# Setting the share of Nb replaced by Ti to match a wanted mean nearest-neighbour distance for ZrNb3B8 (P6/mmm)

The question here is at which share of Nb replaced by Ti the mean nearest-neighbour distance of ZrNb3B8 (P6/mmm) reaches 2.0154 Å, within 0.0020 Å. We answer it with PBE calculations in VASP 6.6.1. Calculations are possible at 0, 33.3, 66.7 and 100 %, and at no other settings.

We start at 33.3 % and get 1.9973 Å. We are below the target, but one run does not give us a slope. At 100 %, the next run gives 1.9685 Å.

We reverse the direction of the search and run at 0 %. There the value is 2.0156 Å. This meets the target within the tolerance. The search took three runs in total. Exactly 2.0154 Å would correspond to about 0.4 %, going by interpolation between the runs.